This section identifies a crystal among 13 crystals that contain magnesium whose minimum direct gap equals 3.6 eV within 0.1 eV. Each candidate is calculated in turn with PBE in CP2K 2026.2. Before computing these values, we optimize the structures with PBEsol.

For every candidate, the mean atomic mass is already known and appears in the table below.

```
candidate     structure  mean atomic mass (u)
MgZn5O6              R3                    37
Mg6WSeO12           R-3                    30
MgSnO3             C2/m                    38
Mg2Pt3O8           R-3m                    59
Mg2Zn2SiGeO8       Imm2                    29
MgSc2Se4         spinel                    61
Mg4ZnO5            R-3m                    24
Mg2CrWO8           Amm2                    34
MgPbSeS             R3m                    86
MgHfTa2O8            P2                    58
MgAl4CdO8         F-43m                    27
Mg5CdO6              Cm                    27
Mg2Zn3S5            R3m                    41
```

The choice of candidates follows a trend seen in earlier results for crystals that contain magnesium. In these, a higher mean atomic mass usually comes with a smaller minimum direct gap.

For Mg2Pt3O8, the first candidate, the calculation gives 1.8 eV.

The result lies below the target, which points to MgAl4CdO8 with its lower mean atomic mass of 27 u. It yields 3.6 eV.

This crystal fulfils the criterion, which concludes the search.